How the band gap of SiO2 (P3_221) depends on thickness of a film with (0001) faces: status of the search

I am looking for the thickness of a film with (0001) faces at which the band gap of SiO2 (P3_221) comes to 5.70 eV (within 0.01 eV), using HSE06@PBE in GPAW. All structures were relaxed beforehand with PBEsol, and I kept them fixed for the calculations reported here. I can only run calculations at the following settings: 5.5, 9.1, 12.7 and 16.4 Å.

At 16.4 Å I get 5.73 eV. Since the first value, taken at one end of the available settings, was too high, the remaining candidates all lie on a single side. Next comes 9.1 Å, and it gives 5.63 eV. Between 9.1 Å and 16.4 Å the value must pass the target, so I calculated at 12.7 Å next and got 5.70 eV. With that, the target of 5.70 eV is met within the tolerance, after three runs in total.